### The minimum direct gap of crystals that contain silicon and a search for a chosen value

Which of 12 crystals that contain silicon has a minimum direct gap of 2.88 eV, within 0.20 eV? To find out, we calculate the minimum direct gap with GLLB-SC in GPAW, one candidate at a time. Before these calculations, the structures had been relaxed with another method, PBEsol. The mean atomic mass is already known for every candidate and is listed in the table below.

| candidate | structure | mean atomic mass (u) |
|---|---|---|
| MgSiSb2 | I-42d | 73.98 |
| SiO2 | I-42d | 20.03 |
| TiSi2GeN4O2 | P1 | 26.47 |
| ZrSi5N8 | R-3m | 24.55 |
| Si3PbC4 | Amm2 | 42.44 |
| Hf5SiN8 | R-3m | 73.76 |
| Si3GeC2 | C222_1 | 30.15 |
| Si2Ge | C2/m | 42.93 |
| SiGe3C4 | P-43m | 36.75 |
| TiSi4GeN8 | F-43m | 24.64 |
| SnSiO4 | F-43m | 35.13 |
| Si2Ge | Imma | 42.93 |

Earlier results for crystals that contain silicon show that those with a higher mean atomic mass mostly have a smaller minimum direct gap. We used this to guide our choice of candidates. The first candidate is SiO2, and its minimum direct gap comes out as 10.20 eV. The result is above the target. Following the rule of thumb, we turn to a higher mean atomic mass and try Hf5SiN8 (73.76 u), which gives 2.85 eV. That matches the target of 2.88 eV, and so this crystal is the one sought. The search took two runs in total.